Target: a surface energy of 1.012 J/m² ± 0.030 J/m² for Si2GeC (I-42d). Parameter varied: thickness of a film with (110) faces. Method: r2SCAN, GPAW. Calculations can be carried out at the following settings only: 3.5, 5.3, 7 and 8.8 Å.

An initial run at 8.8 Å returns 1.637 J/m². The first run used an end setting of the range and its result was too high, so only settings on one side remain. The next is 5.3 Å, which gives 1.519 J/m².

The change was in the right sense but too small. A run further along, at 3.5 Å, yields 1.032 J/m². The result agrees with the target of 1.012 J/m² to within the tolerance, so the search is complete after three runs.